Locating a crystal with a chosen volume per atom among crystals that contain aluminium

Among 10 crystals that contain aluminium, we seek one whose volume per atom equals 11.819 Å³ within 0.500 Å³. The volume per atom is computed with r2SCAN in the unnamed code, for a single candidate per run.

The following table gives the known mean atomic mass of the candidates.

```
candidate          mean atomic mass (u)
MgZnAlCuTe4 (I-4)                  86.3
TiAlCuIr (F-43m)                   82.7
Al2CoNi (P2_1)                     42.9
ZrTaAlC (P-6m2)                    77.8
Al4GaN5 (I-4)                      24.8
Al2In2AsP3 (Amm2)                  56.4
AlGa4As2P3 (R3m)                   54.9
SrAl2Ga2 (P-3m1)                   56.2
AlGa2InAs4 (Cm)                    72.6
Nb2AlN (R-3m)                      56.7
```

Previous results for crystals that contain aluminium suggest a rule we can use here: a higher mean atomic mass mostly comes with a larger volume per atom. We pick candidates accordingly. Run 1: SrAl2Ga2, which gives 24.018 Å³. Since we are above the target, we move to a lower mean atomic mass. Al4GaN5, at 24.8 u, gives 10.611 Å³. The result is below the target. We therefore choose a candidate with a higher mean atomic mass, namely Al2CoNi (42.9 u), and obtain 11.895 Å³. That meets the target of 11.819 Å³, so the search stops with this crystal.